**Tuning the mean nearest-neighbour distance of TiTaV2O8 (Cm) through the biaxial strain in the (001) plane**

At which biaxial strain in the (001) plane does TiTaV2O8 (Cm) reach a mean nearest-neighbour distance of 1.858 Å, within 0.001 Å? This is answered with PBEsol calculations in the unnamed code. Only the settings -3, -2, -1 and 0 % are available for calculation.

Starting at 0 %, the result is 1.864 Å.

The last result was too high. The relevant physical fact is that stretching a crystal usually moves its atoms apart. Accordingly, -1 % was chosen next. This run gave 1.858 Å. This result matches the target of 1.858 Å within the tolerance. The search ends here, after two runs.